Setting the lattice parameter c of CdPbS2 (P4/mmm) by variation of pressure

For CdPbS2 (P4/mmm), the pressure is varied until the lattice parameter c comes to 5.61 Å within 0.01 Å. Method: PBE, program: VASP 6.6.1. Only the settings 0, 1.5, 3 and 6 GPa are available for calculation.

Run 1, at 3 GPa: 5.68 Å.
Result so far: too high. It is known that pressure usually shortens the lattice parameters. Accordingly, 6 GPa was run next and gave 5.61 Å.
This is within the tolerance, and the search ends.